We look for the shear strain between [010] and [100] that brings the band gap of AlGaHgS4 (P2) to 2.011 eV, to within 0.003 eV, with PBE calculations run in CP2K. Structures were relaxed beforehand with PBEsol. The available settings are 0, +1.5, +3 and +4.5 %, and no others.

At 0 %, the first result is 2.020 eV.

The first run used an end setting of the range and its result was too high, so only settings on one side remain. The next is +1.5 %, which gives 2.013 eV. That meets the target 2.011 eV within the tolerance. Search complete after two runs.